Search among films with (010) faces for a specified ionisation energy

A crystal with an ionisation energy of 4.85 eV, within a tolerance of 0.20 eV, is sought among 13 films with (010) faces. Calculations are performed one crystal at a time, with HSE06@PBE in GPAW 26.7.0. All structures were relaxed beforehand with PBE, and these geometries were kept for the present calculations. The band gap of each candidate is known from earlier calculations and is listed below.

<table>
<tr><th>candidate</th><th>crystal structure</th><th>film</th><th>band gap (eV)</th></tr>
<tr><td>ZnGeN2(010)</td><td>Pna2_1</td><td>16.2 Å</td><td>2.8</td></tr>
<tr><td>SnSiO4(010)</td><td>Cmmm</td><td>6.5 Å</td><td>3.2</td></tr>
<tr><td>GeSnO4(010)</td><td>P2_1/c</td><td>7.0 Å</td><td>3.2</td></tr>
<tr><td>Al3GaAs3P(010)</td><td>Cm</td><td>10.0 Å</td><td>1.5</td></tr>
<tr><td>AlGa2SbP2(010)</td><td>–</td><td>12 Å, Sb at the surface</td><td>0.7</td></tr>
<tr><td>GaInAsP(010)</td><td>Pmc2_1</td><td>7.2 Å</td><td>1.7</td></tr>
<tr><td>Ge5Te4S(010)</td><td>Cm</td><td>4.2 Å</td><td>1.2</td></tr>
<tr><td>NaAlO2(010)</td><td>Pna2_1</td><td>3.5 Å</td><td>4.2</td></tr>
<tr><td>Si2Ge(010)</td><td>Imm2</td><td>17.7 Å, H-capped</td><td>1.4</td></tr>
<tr><td>SiGeO4(010)</td><td>P2_1/c</td><td>6.6 Å</td><td>4.6</td></tr>
<tr><td>MgZnO2(010)</td><td>Pmc2_1</td><td>11.4 Å</td><td>3.7</td></tr>
<tr><td>GaAlN2(010)</td><td>Pmc2_1</td><td>11.0 Å</td><td>3.3</td></tr>
<tr><td>SiO2(010)</td><td>Cc</td><td>8.8 Å</td><td>3.5</td></tr>
</table>

Among films with (010) faces, a larger band gap has mostly been found together with a higher ionisation energy in earlier results, and the search is guided accordingly. A first calculation for AlGa2SbP2(010) gave an ionisation energy of 4.60 eV. As the last result is too low, Ge5Te4S(010), with a larger band gap (1.2 eV), was calculated next and gave 5.00 eV. This crystal reproduces 4.85 eV within the tolerance and is therefore the one that was looked for.